This part of the data set records a search for the pressure that brings the lattice parameter a of ZnSn2O3 (P4/nmm) to 3.8566 Å, to within 0.0020 Å, using calculations with r2SCAN+D3(BJ) in VASP. Because runs are possible only at 0, 0.5, 1 and 2 GPa, any setting outside this list lies beyond what the data set can address.

The search begins at 0 GPa, where the result is 3.8701 Å.
The result up to here was too high. Given that pressure usually shortens the lattice parameters, the appropriate next setting was 0.5 GPa, and it gave 3.8564 Å.
This meets the target of 3.8566 Å within the tolerance, and the search stopped after two runs in total.
By interpolation between the calculated points, the value would be exactly 3.8566 Å at about 0.493 GPa.